What strain along [1-100] under uniaxial stress gives Zr2SN2 (P6_3/mmc) a uniaxial stress of -5.87 GPa, within 0.60 GPa? LDA calculations in the unnamed plane-wave code provide the answer. Calculations are available only at -3, -1.5, +1.5 and +3 %.

The first run, at -1.5 %, gives -2.97 GPa.
-3 % comes next and gives -5.90 GPa. It was chosen because the value so far is too high and more stretching needs more tensile stress.
That lies close enough to the target of -5.87 GPa, and the search stops here.